You wanted to know at which pressure GaIn3As4 (Amm2) has a mean nearest-neighbour distance of 2.57 Å, to within 0.01 Å. I ran MACE-MPA-0 in MACE at several settings to find out. Only 0, 2, 4, 6 and 8 GPa are available as settings for these runs.

The first run, at 6 GPa, gave 2.51 Å.

With the current value too low, and given that pressure usually brings the atoms closer together, the sensible next step was 2 GPa. It produced 2.56 Å. Since that falls inside the tolerance, no further runs were needed. In total it took two runs.